### Determination of the pressure at which Hf2TiO6 (P-3m1) attains a target lattice parameter a

It was to be determined at which pressure the lattice parameter a of Hf2TiO6 (P-3m1) comes to 3.5085 Å within 0.0040 Å. Calculations were performed with the unnamed code at the PBEsol level. Only the settings 0, 5, 10, 15 and 20 GPa can be used for the runs.

Initially, 0 GPa was used, and 3.5276 Å was obtained. So far the result is too high. It is known that pressure usually shortens the lattice parameters. Accordingly, 10 GPa is chosen as the next setting, and 3.4870 Å is obtained. The last two results, joined by a straight line, place the target at about 4.7 GPa. At 5 GPa, the nearest setting available, 3.5064 Å was obtained. The target of 3.5085 Å is thus met within the tolerance, and the search is ended after three runs.